**Volume per atom of MgZnO2 (Pmmn) as a function of strain along [001] under uniaxial stress**

For MgZnO2 (Pmmn), the strain along [001] under uniaxial stress is adjusted until the calculated volume per atom lies within 0.009 Å³ of 9.403 Å³. All runs use rigid-ion Morse in LAMMPS 22 Jul 2025. The set of permitted settings is restricted to 0, +1.2, +2.4 and +3.6 %.

The first run, at 0 %, gives 9.288 Å³.
It is known that stretching a crystal usually gives it more volume. With the present value too low, the next run uses +1.2 % and gives 9.345 Å³.
The linear estimate based on the last two runs is +2.4 %. At +2.4 %, the nearest setting available, the result is 9.403 Å³.
With this result the target of 9.403 Å³ is reached within the tolerance, and the search stops.